The target is a maximum zone-centre phonon frequency without LO shift of 281.45 cm⁻¹ within 9.00 cm⁻¹. Candidates are 11 crystals with the cubic Laves structure, calculated successively with r2SCAN in the unnamed code.

From earlier calculations, the candidates have the following mean nearest-neighbour distances:

| candidate | mean nearest-neighbour distance (Å) |
|---|---|
| V2W | 2.60 |
| LaAl2 | 3.04 |
| BeCu2 | 2.46 |
| MgZn2 | 2.72 |
| TiCo2 | 2.46 |
| TaBe2 | 2.43 |
| ThNi2 | 2.72 |
| HfZn2 | 2.72 |
| ZrV2 | 2.74 |
| TiZn2 | 2.65 |
| TaNb2 | 2.85 |

The choice is guided by earlier results for crystals with the cubic Laves structure: those with a larger mean nearest-neighbour distance mostly have a lower maximum zone-centre phonon frequency without LO shift.

1. First, TiZn2 is calculated: 323.84 cm⁻¹.
2. The result exceeds the target. Next is MgZn2, with a larger mean nearest-neighbour distance of 2.72 Å, which yields 276.97 cm⁻¹.

This is the crystal sought, found after two runs.